## The volume per atom of HgSn2Pb2Te5 (P4mm) as a function of pressure

Problem: determine the pressure that gives HgSn2Pb2Te5 (P4mm) a volume per atom of 31.12 Å³ ± 0.10 Å³. Method: r2SCAN, as run in VASP 6.6.1. The admissible settings are 0, 1, 2 and 4 GPa, and no values between them are computed.

The first run, at 4 GPa, gives 29.40 Å³. So far the value is too low. It is known that pressure lowers the volume per atom. The search therefore moves to 2 GPa, with the result 30.46 Å³.

A straight line through the last two runs reaches the target at about 0.8 GPa. The nearest available setting is 1 GPa, which gives 31.07 Å³. This meets the target: at 1 GPa, the value is 31.07 Å³. The search took three runs.